## Candidate crystals of space group P-4m2 for a prescribed minimum direct gap

Out of 9 crystals of space group P-4m2, one is sought whose minimum direct gap equals 0.6 eV within 0.1 eV. The minimum direct gap is computed candidate by candidate with LDA in FLEUR. Before these calculations, all structures had been relaxed with PBE.

The candidates and their known mean atomic masses are listed below.

```
candidate  mean atomic mass (u)
Zn2TeSe                      84
YNbO4                        41
LaNbO4                       49
MgZnO2                       30
Al2AsP                       40
ScNbO4                       34
HgPbS2                      118
Cd2TeS                       96
GaAlAs2                      62
```

Earlier work on crystals of space group P-4m2 links the mean atomic mass to the minimum direct gap inversely. Where the mean atomic mass is higher, the minimum direct gap mostly falls. This guides the selection.

The first candidate is Al2AsP. Its minimum direct gap comes out as 1.4 eV.

The value exceeds the target, so the search moves to a higher mean atomic mass. The next candidate, GaAlAs2, has 62 u. It yields 0.6 eV.

This is the crystal that was looked for. No further candidate needs to be examined.